Search among crystals that contain cadmium for a target band gap

The band gap is calculated with PBE+D3(BJ) in SIESTA 5.4.2 for one candidate at a time, until one of 10 crystals that contain cadmium gives 1.4 eV within 0.1 eV.

Values of formation energy already calculated for the candidates are collected in the following table.

```
candidate   structure  formation energy (eV/atom)
CdHg5S6            Pm                       -0.42
Zn5Cd2HgS8         Pm                       -0.83
MgCdS10          C2/m                       -0.23
Cs2CdF4        I4/mmm                       -2.76
Zn5Cd3S8           Pm                       -0.87
Cs2CdClF3        Immm                       -2.47
CdHg4Se5        I-4m2                       -0.30
Cd2TeSe           R3m                       -0.34
MgCdO2           R-3m                       -2.10
Mg4CdTe5          R3m                       -0.70
```

Among crystals that contain cadmium, a higher formation energy has mostly been found together with a smaller band gap in earlier calculations, and the search is guided accordingly.

1. Cs2CdF4 is calculated first, giving 4.2 eV.
2. The result is too high. Zn5Cd3S8, whose formation energy is higher at -0.87 eV/atom, follows and gives 1.8 eV.
3. A straight line through the last two points meets the target at a formation energy of about -0.55 eV/atom. The nearest remaining crystal is CdHg5S6 (-0.42 eV/atom), which gives 0.0 eV.
4. A straight line through the last two results puts the target at a formation energy of about -0.77 eV/atom. Zn5Cd2HgS8 comes nearest among those left (-0.83 eV/atom) and gives 1.5 eV.

The search among the crystals ends here, since this one fulfils the condition.